Formation energy across crystals of space group P4_2/mnm: locating a target value

The candidates are 10 crystals of space group P4_2/mnm, and the target is a formation energy of −0.5273 eV/atom, within 0.0800 eV/atom. Calculations with PBE in Quantum ESPRESSO treat them one at a time.

The mean atomic mass of each candidate is already known and listed below.

| candidate | mean atomic mass (u) |
|---|---|
| Al2TeO6 | 30.84 |
| Nb2CdSe6 | 85.78 |
| SrLi4B2O6 | 17.92 |
| ZnO | 40.69 |
| NbO2 | 41.63 |
| In3Ru | 111.38 |
| Al2MoO6 | 27.32 |
| TaO2 | 70.98 |
| TiO2 | 26.62 |
| MgNb2S6 | 44.72 |

Earlier results show a trend among crystals of space group P4_2/mnm: the mean atomic mass and the formation energy mostly rise together, so a higher mean atomic mass points to a higher formation energy. The candidates are chosen accordingly.

The first candidate is Al2TeO6, with a formation energy of −2.0692 eV/atom.

Since the result falls short of the target, the next choice is TaO2, whose mean atomic mass of 70.98 u is higher. It yields −2.5677 eV/atom.

Against the rule of thumb, the value for TaO2 is further from the target than before. The mean atomic mass is therefore not all that counts, and further candidates follow. The next candidate, In3Ru, has a higher mean atomic mass of 111.38 u, chosen because the last result was too low. Its result is −0.1431 eV/atom.

The value is too high, which points to a lower mean atomic mass. The next candidate, Nb2CdSe6 at 85.78 u, gives −0.4848 eV/atom.

This crystal meets the target of −0.5273 eV/atom, so the search ends after four runs.